Tuning the density of AlP (zinc blende) by share of Al replaced by Ga

At which share of Al replaced by Ga does the density of AlP (zinc blende) reach 3.03 g/cm³, within 0.06 g/cm³? This is answered here by calculations with GFN1-xTB in tblite. For reference, the available settings are 0, 25, 50 and 75 %, and no others.

Starting at 25 %, the calculation gives 2.63 g/cm³. That lies too low. To see how the value responds, a second run follows at 75 %, giving 3.37 g/cm³. A linear estimate based on the two most recent runs points to about 52 %. Running at the nearest setting, 50 %, gives 3.00 g/cm³. That is close enough to the target of 3.03 g/cm³, and the search stops here.